The question is which of the 9 crystals of three elements reaches a band gap of 2.627 eV within 0.100 eV. Each candidate gets its own calculation with SCAN in GPAW. The structures were not relaxed with the method used here. They were relaxed with r2SCAN first. The mean atomic mass of each candidate is already known:

| candidate | structure | mean atomic mass (u) |
|---|---|---|
| Ag3SiP7 | P2_1/m | 52 |
| Ti2Ta3C5 | C2/m | 70 |
| HfGe3O8 | C2/m | 44 |
| NaAuAs | P6_3/mmc | 98 |
| MgVF5 | C2/c | 24 |
| NbRuBi | half-Heusler | 134 |
| Zn3SeS2 | P3m1 | 57 |
| ZnCd3S4 | I-42m | 66 |
| AlTlF4 | P4/mmm | 51 |

For crystals of three elements, earlier results link mean atomic mass and band gap. A higher mean atomic mass usually comes with a smaller band gap. The next candidate is chosen on this basis. The first candidate is Zn3SeS2. Its band gap comes out at 2.035 eV. Since this falls short of the target, the search moves to a lower mean atomic mass. HfGe3O8 has 44 u and gives 2.571 eV. This crystal is the one sought. No further candidates need checking.